For ZnSn3O4 (P4mm), the pressure is sought at which the mean nearest-neighbour distance equals 2.0696 Å within a tolerance of 0.0009 Å. The calculations are done with PBE+D3(BJ)+U in VASP 6.6.1. A run may be performed at each of the settings 0, 1.5, 3 and 6 GPa, but at no other setting.

The search begins at 0 GPa, where the result is 2.0749 Å. The current value is too high. It is known that pressure usually brings the atoms closer together, so the search continues with 1.5 GPa, which yields 2.0691 Å.

This is within the tolerance, and the search ends here. Interpolated between the runs, the value 2.0696 Å itself lies at about 1.37 GPa.